## Screening of crystals of four elements for a target value of minimum direct gap

A crystal with a minimum direct gap of 2.666 eV, within a tolerance of 0.090 eV, is sought among 12 crystals of four elements. Calculations are performed one crystal at a time, with revPBE in ABINIT 10.8.3. The crystal structures used here had previously been relaxed with PBE. The mean atomic mass of each candidate is already known and is listed below.

| candidate | mean atomic mass (u) |
|---|---|
| TiSnPb2O6 (Pmm2) | 67.7 |
| Sc2AlIn2N5 (I4mm) | 41.7 |
| ScGa2InO6 (R3) | 39.5 |
| SrTi2SnO6 (Fm-3m) | 39.8 |
| Ru2Sb2TeS (P2_1) | 100.9 |
| HfTiPb2O6 (Pmm2) | 73.7 |
| Mg2GeSnO6 (R3) | 33.6 |
| ZnHgSeS (R3m) | 94.3 |
| ZnPb4Te3S2 (Cm) | 134.1 |
| HfTiSi2O8 (I-4m2) | 34.2 |
| Na2TaNbO6 (Fm-3m) | 41.6 |
| HfSi2SnO8 (I-4m2) | 40.1 |

Earlier results for crystals of four elements show that those with a higher mean atomic mass mostly have a smaller minimum direct gap. This is used to guide the choice of candidates.

Ru2Sb2TeS was calculated first and yielded 0.787 eV. Being below the target, the result points to a lower mean atomic mass. For HfTiSi2O8 (mean atomic mass 34.2 u), the calculation gave 2.663 eV. This is within the tolerance of the target, so this crystal is the one sought, and the search was ended after two runs.